## Finding the pressure that gives CdPbTeS (P4/mmm) a chosen lattice parameter c

For CdPbTeS (P4/mmm), the lattice parameter c should reach 5.847 Å, give or take 0.003 Å. The setting varied is the pressure, and each run uses PBE in Quantum ESPRESSO. Runs are available only at the following settings: 0, 0.5, 1 and 2 GPa.

The search starts at 0 GPa, which gives 5.873 Å. The value so far is too high. Since pressure usually shortens the lattice parameters, the next setting to try is 0.5 GPa, and it gives 5.857 Å. From a straight line through the two latest results, the target should be reached at roughly 0.81 GPa. At 1 GPa, the nearest setting available, the result is 5.842 Å. Here the search runs out of settings. The result for 0.5 GPa and the result for 1 GPa sit on either side of 5.847 Å, but neither is within the tolerance. Of the two, 1 GPa comes closest with 5.842 Å. Joining the two results with a straight line reaches 5.847 Å near 0.83 GPa.